For GaN (zinc blende), the strain along [111] under uniaxial stress giving a minimum direct gap of 2.880 eV (within 0.005 eV) is determined by mBJ calculations in VASP. The crystal structures were relaxed beforehand with PBEsol. The available settings are limited to 0, +0.5, +1 and +1.5 %.

The first run, at 0 %, gives 2.914 eV. With the value of the first run too high at the extreme setting, the search can proceed in one direction only. It continues with +0.5 %, giving 2.883 eV. This is within tolerance of the target, 2.880 eV, and the search ends after two runs.